Among 12 films that contain aluminium, which one has an electron affinity of 3.09 eV to within 0.09 eV? I find out by calculating candidates one by one with LDA, in SIESTA 5.4.2. Before these calculations I relaxed the crystal structures with a different method, r2SCAN. The following table collects the band gaps of the candidates, taken from earlier calculations.

```
candidate,crystal structure,film,band gap (eV)
Al3GaInP5(11-20),R3m,5.9 Å,0.5
Al2O3(11-20),R3m,6.0 Å,4.0
Al2PN(11-20),P3m1,3.5 Å,2.7
AlGaPN(11-20),P3m1,3.5 Å,2.4
YAlO3(11-20),R-3c,7.9 Å,4.0
Al4GeO8(001),C2/m,22.7 Å,2.0
GaAlAs2(11-20),R3m,8.0 Å,1.1
AlGaSbAs(11-20),P3m1,4.2 Å,1.6
AlGa4InN6(010),Cm,9.8 Å,1.8
AlN(110),rock salt,21.5 Å,1.3
Al2GaInN4(100),I-4,6.8 Å,0.3
ScAlN2(010),Pna2_1,10.3 Å,2.7
```

Among films that contain aluminium, a larger band gap has mostly gone with a smaller electron affinity in earlier results. I let this guide which candidate to try. A first calculation, for AlGaPN(11-20), gives an electron affinity of 3.25 eV. The value exceeds the target. Next comes Al2PN(11-20), with a larger band gap of 2.7 eV, and it gives 3.09 eV. The search is complete after two runs, since this is the crystal sought.